# Finding the biaxial strain in the (100) plane at which Cd3HgTe4 (Cm) reaches a set volume per atom

The aim is to find the biaxial strain in the (100) plane at which Cd3HgTe4 (Cm) has a volume per atom of 34.8 Å³, to within 0.1 Å³. The runs use Stillinger-Weber in LAMMPS 22 Jul 2025. Only the settings -1, 0, +1 and +2 % are available, so the search is limited to these values.

The first run, at -1 %, gives 33.5 Å³. The current value is too low. From physics, stretching a crystal usually gives it more volume. That points us to 0 %, and the run gives 33.9 Å³. From the last two runs, a linear estimate points to +2.3 %. Rounding to the nearest available setting, we run at +2 % and obtain 34.7 Å³. This meets the target of 34.8 Å³ within the tolerance. The search is complete.